At what biaxial strain in the (001) plane does the density of SnPbTeSe (P4/mmm) reach 6.524 g/cm³, within 0.020 g/cm³? Calculations with PET-OMat-S in UPET answer this. Runs are possible only at 0, +1.2, +2.4 and +3.6 %.

A first calculation at 0 % gives 6.941 g/cm³. Current value: too high. Because stretching a crystal usually lowers its density, we move to +2.4 %. Result: 6.654 g/cm³. A straight line through the last two runs reaches the target near +3.5 %. The nearest available setting is +3.6 %, which gives 6.517 g/cm³. Close enough to the target of 6.524 g/cm³. The search ends after three runs.